**Screening of crystals that contain aluminium for a target value of band gap**

The aim is to identify which of 11 crystals that contain aluminium has a band gap of 2.949 eV, within 0.100 eV. The band gap is calculated for one candidate at a time with revPBE in Quantum ESPRESSO. All structures were relaxed beforehand with PBE, and these geometries were kept for the present calculations.

The mean atomic mass of each candidate is already known and is listed below.

| candidate | mean atomic mass (u) |
|---|---|
| AlGa3O6 (Cm) | 33 |
| Al2O3 (R3m) | 20 |
| CrAlNi6 (P4/mmm) | 54 |
| BaAl2PbO6 (P4/mmm) | 49 |
| AlGa2InO6 (Cm) | 38 |
| Sc4AlIn2N7 (Imm2) | 38 |
| La2LuAlO6 (Pm) | 58 |
| Ti3AlB (Pm-3m) | 36 |
| AlGa5Sb3N3 (Pm) | 65 |
| NbAlO4 (I4_1/a) | 31 |
| AlNiPtAs (Pmn2_1) | 89 |

For crystals that contain aluminium, earlier results indicate that the band gap is mostly smaller where the mean atomic mass is higher. The candidates are chosen on this basis.

The search begins with AlGa5Sb3N3, giving 0.000 eV. Being below the target, the result points to a lower mean atomic mass. For NbAlO4 (mean atomic mass 31 u), the calculation gave 2.973 eV. The target of 2.949 eV is thereby met within the tolerance, and this crystal is identified as the one sought.